The question here is which of 17 crystals that contain bromine has a volume per atom of 30.08 Å³, within 0.70 Å³. The volume per atom is calculated with PET-MAD-S 1.6 in UPET 0.3.1, one candidate at a time.

Before the search, we already know the mean atomic mass of each candidate, as listed below.

```
candidate	structure	mean atomic mass (u)
CsPbBr3	I4/mcm	116.0
CsRbInAgBr6	F-43m	92.0
Na4TlBrCl4	R-3m	51.8
SrBrCl	Cmmm	67.7
K2Li3TlI3Br3	Cm	77.0
KPbIBrCl	Pmmm	97.7
Mg2IBr3	P-6m2	69.2
Cs3HBr2	P-6m2	93.3
Na2Li2AsBr	R3m	35.8
NbCu2BrN2	P-6m2	54.7
CsSnIBr2	P4/mmm	107.7
Ca3AsBr3	Pm-3m	62.1
NaLiB2Br8	Amm2	57.6
Y2Br3Cl3	Pm	65.5
Na3ScBr4F2	I4/mmm	47.2
BaBr2	fluorite	99.0
Cs2AgSbBr6	Fm-3m	97.5
```

For crystals that contain bromine, earlier results suggest that a higher mean atomic mass usually comes with a larger volume per atom, and the search follows this.

The first candidate is KPbIBrCl, whose volume per atom comes out at 42.06 Å³.

The value is too high, which points to a lower mean atomic mass. The next choice, Ca3AsBr3 at 62.1 u, yields 29.71 Å³.

So this is the crystal that was looked for, and no further candidates need to be checked.